**Finding the strain along [100] under uniaxial stress at which MgSiO3 (Pnma) attains a chosen minimum direct gap**

Using LDA in Quantum ESPRESSO, I searched for the strain along [100] under uniaxial stress at which the calculated minimum direct gap of MgSiO3 (Pnma) equals 5.83 eV to within 0.02 eV. I took the crystal structures from earlier relaxations performed with PBEsol. Calculations can be carried out only at the following settings: -0.75, 0, +0.75 and +1.5 %.

The first run, at 0 %, gave 5.94 eV. The result is too high, but one point cannot show the direction of change, so I added a run at −0.75 %. This gave 6.01 eV. A linear estimate from the last two runs places the target near +1.18 %. I therefore ran at +1.5 %, the closest setting available, and obtained 5.78 eV. The last two runs, joined by a straight line, point to about +1.01 %. At +0.75 %, the closest available setting, I obtained 5.86 eV. For the adjacent settings +0.75 % and +1.5 %, the results enclose 5.83 eV but remain outside the tolerance. I found the closest agreement for +0.75 %, with 5.86 eV. Linear interpolation between +0.75 % and +1.5 % suggests that the target corresponds to about +1.03 %.

All runs described above are collected below in the order in which they were made.

| strain (%) | minimum direct gap (eV) |
|---|---|
| 0 | 5.94 |
| −0.75 | 6.01 |
| 1.5 | 5.78 |
| 0.75 | 5.86 |